Among 11 crystals that contain nickel, one with a volume per atom of 16.1 Å³, within 0.2 Å³, was sought. Candidates were calculated one after another with PET-MAD-S 1.6, using UPET 0.3.1. The following table gives the known mean atomic mass of each candidate.

| candidate | structure | mean atomic mass (u) |
|---|---|---|
| Co2NiMo2Si4 | P3m1 | 53.4 |
| TiNiSi | half-Heusler | 44.9 |
| Al2NiRu | Heusler | 53.4 |
| Ti2NiPd3Ge3 | Amm2 | 76.8 |
| Ni2SeS | P-6m2 | 57.1 |
| Al3CoNi2 | P4/mmm | 42.9 |
| LuNi2Si2 | I4/mmm | 69.7 |
| Sc2InNi2 | P4/mbm | 64.4 |
| MgAlNi6C2 | P4/mmm | 42.7 |
| Ti3NiSi4 | Pmm2 | 39.3 |
| InNiAu2Sn | P3m1 | 137.2 |

The search was guided by a trend seen earlier for crystals that contain nickel: where the mean atomic mass was higher, the volume per atom was mostly larger as well.

The first candidate was Ti3NiSi4, whose volume per atom came out as 14.1 Å³. The value lay below the target, so Sc2InNi2, with a higher mean atomic mass (64.4 u), followed. It gave 16.9 Å³. A straight line through the last two results put the target at a mean atomic mass of about 57.2 u. Of the remaining candidates, Ni2SeS came nearest, at 57.1 u, and it gave 14.2 Å³. The search stopped at this point. Its guiding rule, applied to the results obtained so far, pointed to a mean atomic mass between 57.1 u and 64.4 u. No untried candidate had a mean atomic mass in that interval. The nearest value found was 16.9 Å³, for Sc2InNi2.